Finding the biaxial strain in the (0001) plane that gives Si5Ge6Sn (P3m1) the wanted mean nearest-neighbour distance

Goal: the biaxial strain in the (0001) plane that brings the mean nearest-neighbour distance of Si5Ge6Sn (P3m1) to 2.428 Å, within 0.003 Å. Each run is a calculation with r2SCAN in VASP. For reference, the settings that can be run are -3, -1.5, 0, +1.5 and +3 %. Values in between cannot be computed directly.

Starting at +1.5 %, the calculation gives 2.435 Å.

So far the result is too high. It is known that stretching a crystal usually moves its atoms apart. That points to 0 % as the next setting, and it gives 2.427 Å.

The target of 2.428 Å is now met within the tolerance, so the search ends after two runs.